### Adjustment of the volume per atom of AlAs (wurtzite) through the biaxial strain in the (0001) plane

For AlAs (wurtzite), the biaxial strain in the (0001) plane is sought at which a volume per atom of 21.94 Å³ is obtained, with a tolerance of 0.10 Å³. All runs were carried out with LDA in VASP. Only the settings -3, -1.5, 0, +1.5 and +3 % could be sampled in the runs.

The search is started at 0 %, which yields 22.48 Å³. It is known that stretching a crystal usually gives it more volume. With the value so far too high, −1.5 % was therefore calculated next, giving 21.97 Å³. Since the deviation from 21.94 Å³ is within the tolerance, this setting was accepted and the search was terminated after two runs.